For CdPbI4 (P3m1), a volume per atom of 37.9 Å³ is wanted, within 0.1 Å³. The biaxial strain in the (0001) plane that gives it is found from LDA calculations in CP2K. Calculations can be carried out at 0, +1.2, +2.4 and +3.6 %, and at no other settings.

The search is started at 0 %. The result is 36.5 Å³.

The present value is too low. The side to search is set by a known relation: stretching a crystal usually gives it more volume. Accordingly +1.2 % is used. It yields 37.0 Å³.

A straight line through the last two runs reaches the target at about +3.4 %. The nearest available setting is +3.6 %. It gives 37.9 Å³.

This is within the tolerance, and the search ends.